## In3P2N (Pm): finding the share of In replaced by Al that gives the wanted Debye temperature

The task: find the share of In replaced by Al at which In3P2N (Pm) has a Debye temperature of 473.63 K, within 10.00 K. We use MACE-MPA-0 in MACE for each run. Pick from 33.3, 66.7, 83.3 and 100 %. Those are the only settings we can run.

The first run, at 66.7 %, gives 404.01 K. That is too low. One run does not tell us which way to go, so we try a second setting, 33.3 %. It gives 319.88 K. A straight line through the last two runs reaches the target at about 94 %. The nearest available setting is 100 %. It gives 554.02 K. A straight line through the last two points meets the target at roughly 77 %. So we try 83.3 % next. The result is 469.27 K. This is close enough to the target of 473.63 K, and we stop after four runs.